The task is to find, among 11 crystals that contain strontium, one with a band gap of 3.60 eV, within 0.10 eV. Candidates are calculated one after another with LDA in GPAW 26.7.0.

Earlier calculations provide the formation energy of all candidates, listed here.

```
candidate  structure  formation energy (eV/atom)
SrHfN2          R-3m                       −1.72
SrF2        fluorite                       −4.18
Sr2TiSnO6       Pmm2                       −3.05
Sr2TiSnO6       P4mm                       −3.05
SrCaHf2O6     P4/mmm                       −3.61
Sr2HfTiO6       P4mm                       −3.60
SrNbSO2       P4/mmm                       −2.59
BaSrZr2O6       Pmm2                       −3.66
Sr2TaAlO6      Fm-3m                       −3.48
SrS        rock salt                       −2.32
Sr6SnPbO2     P4/mmm                       −1.69
```

The choice is guided by earlier results for crystals that contain strontium, in which a higher formation energy mostly goes with a smaller band gap.

SrHfN2 is the first candidate. Its result is 0.15 eV. The result is too low. Going to a lower formation energy leads us to Sr2TiSnO6 (Pmm2) (formation energy −3.05 eV/atom), with a result of 2.16 eV. We next take SrF2, whose formation energy of −4.18 eV/atom is closest to the linear estimate of −4.00 eV/atom from the last two results. It gives 6.95 eV. From a straight line through the two most recent results, the target corresponds to a formation energy of about −3.39 eV/atom. The closest remaining crystal is Sr2TaAlO6 (−3.48 eV/atom), with a result of 3.66 eV. After four runs, Sr2TaAlO6 gives 3.66 eV, which meets the target of 3.60 eV.